Here is how I found the strain along [010] under uniaxial stress at which HfNbGe2O8 (C222) has a transverse strain of 0.645 %, to within 0.070 %. All runs were done with PBE in Quantum ESPRESSO. Bear in mind that the calculations can be set up at -2.4, -1.2, +1.2 and +2.4 % and at no other settings.

I started at -1.2 % and got 0.325 %. The value so far was too low, and since a crystal that is stretched in one direction usually shrinks across it, the next setting had to lie on the side that corrects this. I chose -2.4 %, which gave 0.661 %. Since this lies within the tolerance, the search was complete after two runs.